For AlGaAsP (Pmm2), the biaxial strain in the (001) plane is to be found at which the minimum direct gap comes to 1.395 eV ± 0.006 eV. Each setting is calculated with LDA in FLEUR MaX-R8.1. Lattice and atomic positions were taken from an earlier relaxation carried out with PBEsol. The possible settings for a run are limited to -3, -2, -1 and 0 %, so the answer has to be found among these values.

Starting at 0 %, the result is 1.278 eV. At the outer end of the range, the first run fell short of the target. This leaves one direction open, and the protocol continues with -1 %. The value obtained there is 1.321 eV.

A straight line through the last two runs reaches the target at about -2.7 %. The nearest available setting is -3 %, which gives 1.394 eV. The result lies close enough to the target of 1.395 eV, and the search stops after three runs.